Using PBEsol in Quantum ESPRESSO, runs on YSc4N5 (I4/m) are made at several values of thickness of a film with (100) faces until the band gap comes to 1.02 eV, within 0.04 eV. The accessible settings are limited to 3.6, 7.2, 10.8 and 14.4 Å, and the answer is therefore confined to these values.

A first calculation was made at 10.8 Å. It gave 0.24 eV. As the value is too low and the direction is not yet known, a second point was calculated at 7.2 Å. The result was 0.60 eV. Since the last step did not go far enough, 3.6 Å was tried next. The result was 1.01 eV. The result agrees with the target of 1.02 eV within the tolerance, so no further runs are needed. The search took three runs.